Calculations with PET-MAD-S 1.6 in UPET serve to establish the biaxial strain in the (001) plane at which GaInSe2 (I222) attains an in-plane stress of 1.004 GPa, within 0.100 GPa. The available runs are restricted to the settings -2, -1, +1 and +2 %.

The search starts at −1 %, where the result is −0.668 GPa. As the current value is too low and more stretching needs more tensile stress, the search moves to +1 %. The result there is 0.654 GPa. Since the last step did not go far enough, the setting is advanced to +2 %, which yields 1.236 GPa. No available setting reproduces the target of 1.004 GPa within the tolerance. It lies between the results for the neighbouring settings +1 % and +2 %, of which +2 % is closer, with 1.236 GPa. Linear interpolation between the two gives about +1.6 %.